Which of 9 crystals of space group P-4m2 that contain phosphorus has a band gap of 1.5 eV, within 0.1 eV? To answer this, we calculate the band gap with rSCAN in GPAW, one candidate at a time. Before these calculations, the structures had been relaxed with another method, PBE. We start from the mean atomic mass, which is known for all candidates. It is listed here:

| candidate | mean atomic mass (u) |
|---|---|
| Ca2PbP2 | 70 |
| In2AsP | 84 |
| Al2SbP | 52 |
| Al2AsP | 40 |
| Mg2PbP2 | 64 |
| GaAlP2 | 40 |
| Sb2AsP | 87 |
| Ga2AsP | 61 |
| Nb4Pd3P8 | 63 |

The choice is guided by earlier results for crystals of space group P-4m2 that contain phosphorus. In these, a higher mean atomic mass mostly comes with a smaller band gap.

Our first choice is In2AsP, and its band gap turns out to be 0.3 eV.

Below the target: a lower mean atomic mass is needed, and Ga2AsP, at 61 u, gives 1.3 eV.

A linear estimate from the two most recent results suggests a mean atomic mass of roughly 56 u. The closest candidate left is Al2SbP, at 52 u, which yields 0.9 eV.

Al2SbP does not behave as the rule of thumb predicts, since its result moved away from the target. So other factors besides the mean atomic mass play a part, and the search continues. As the value falls short of the target, a crystal with a lower mean atomic mass is chosen next. This is Al2AsP, at 40 u, and the result is 1.6 eV.

This matches the target within the tolerance, so this crystal is the one we were looking for.